At which share of Cs replaced by K does CsF (rock salt) reach a Debye temperature of 174.15 K, to within 7.00 K? This is settled by PET-OMAD-S calculations run in UPET 0.3.1. Available settings for the runs: 0, 25, 75 and 100 %, and no others.

A first run is made at 75 % and gives 253.09 K. That is too high, and one run does not show which way to move, so a second run goes at 0 %. It gives 170.17 K.

That is within tolerance, so the search stops here. Between the runs, interpolation places the exact target of 174.15 K at about 3.6 %.